Using PBE in VASP, we search for the strain along [010] under uniaxial stress that brings the volume per atom of ZrHfN2 (Pmmn) to 11.74 Å³, accepting any result within 0.01 Å³. The setup allows runs at -2.25, -1.5, -0.75 and 0 % only, and nothing in between.

A first run at 0 % yields 11.91 Å³. Our current value was too high. Physics helps here: stretching a crystal usually gives it more volume. That fixes the side of the next setting, -0.75 %, and the run there gave 11.86 Å³. The last two runs define a straight line that crosses the target at about -2.55 %. At -2.25 %, the closest setting we can use, the result is 11.74 Å³. This result is inside the tolerance, so the search is complete.